**A search among films that contain hafnium for a target density of states near the Fermi level**

The question considered here is which of 10 films that contain hafnium reaches a density of states near the Fermi level of 0.14 states/eV per atom to within 0.03 states/eV per atom. Calculations in GPAW with PBE address it, candidate by candidate. Earlier calculations provide the mean nearest-neighbour distance for every candidate. These values are collected below.

| candidate | crystal structure | film | mean nearest-neighbour distance (Å) |
|---|---|---|---|
| Hf2NiRu(110) | Heusler | 9.1 Å | 2.6929 |
| ZrHf3(10-10) | – | 11 Å, Zr at the surface | 3.1142 |
| HfTi2N3(001) | Immm | 18.5 Å | 2.1301 |
| ZrHfSi4(100) | Pmma | 3.7 Å | 2.5001 |
| HfC(001) | rock salt | 4.6 Å | 2.2195 |
| HfNbC2(001) | – | 9 Å, Hf at the surface | 2.2240 |
| HfVGe(001) | I4/mmm | 14.4 Å | 2.6540 |
| HfPtSi2(010) | Pmc2_1 | 20.4 Å | 2.5563 |
| YHfCoNi(010) | Pmc2_1 | 10.3 Å | 2.5459 |
| SrSc2HfGe2(100) | I4mm | 8.5 Å | 2.8209 |

The choice of candidates draws on earlier results for films that contain hafnium, which indicate that a larger mean nearest-neighbour distance mostly goes together with a higher density of states near the Fermi level.

The search begins with HfVGe(001), for which the calculation gives 0.67 states/eV per atom. To lower the result, a candidate with a smaller mean nearest-neighbour distance is selected, namely HfC(001) (2.2195 Å). It yields 0.13 states/eV per atom. This crystal is therefore the one that was sought, and the search ends after two runs.